This section determines the strain along [0001] under uniaxial stress at which the elastic constant C11 of MgGeN2 (R-3m) reaches 450.73 GPa, within 0.40 GPa, using PBEsol calculations in Quantum ESPRESSO 7.5. Calculations are available only at the settings -0.8, 0, +0.8 and +1.6 %.

A first calculation at 0 % yields 454.11 GPa.
As the value exceeds the target and the direction of change is not yet known, a further run at +0.8 % is made. It yields 450.90 GPa.
The target of 450.73 GPa is thereby met within the tolerance, and the search ends after two runs.